**Tuning the mean nearest-neighbour distance of ZnCo3NiCu3 (P-6m2) by pressure**

The aim is to find the pressure at which the mean nearest-neighbour distance of ZnCo3NiCu3 (P-6m2) reaches 2.483 Å, within 0.002 Å. This is determined from MACE-MPA-0 calculations in MACE 0.3.16. Only the following settings can be computed: 0, 2, 4, 6 and 8 GPa.

The first run, at 0 GPa, gives 2.509 Å. The last result is too high. Given that pressure usually brings the atoms closer together, the search moves to 2 GPa. This setting yields 2.500 Å. From a straight line through the two latest points, the target lies at about 5.8 GPa. At 6 GPa, the nearest setting, the result is 2.484 Å. The value falls inside the tolerance, which ends the search.

For reference, all runs are tabulated below in the order of execution.

| pressure (GPa) | mean nearest-neighbour distance (Å) |
|---|---|
| 0 | 2.509 |
| 2 | 2.500 |
| 6 | 2.484 |